**Density of states near the Fermi level of SiC (rock salt) as a function of thickness of a film with (001) faces**

For SiC (rock salt), we look for the thickness of a film with (001) faces at which the density of states near the Fermi level equals 0.218 states/eV per atom within a tolerance of 0.008 states/eV per atom. The answer is found by running PBE calculations in GPAW at several settings. Runs can be carried out at 4.1, 8.1, 12.2 and 16.2 Å and at no other settings.

The first run, at 12.2 Å, gives 0.242 states/eV per atom. Being too high, this first value calls for a second run to find the direction. At 8.1 Å the result is 0.301 states/eV per atom. The last change went the wrong way. A run on the other side, at 16.2 Å, returns 0.223 states/eV per atom. This meets the target of 0.218 states/eV per atom within the tolerance, and the search stopped after three runs in total.

The table below lists every run described above in the order in which it was carried out.

```
thickness (Å)	DOS within 0.2 eV of the Fermi level (states/eV per atom)
12.2	0.242
8.1	0.301
16.2	0.223
```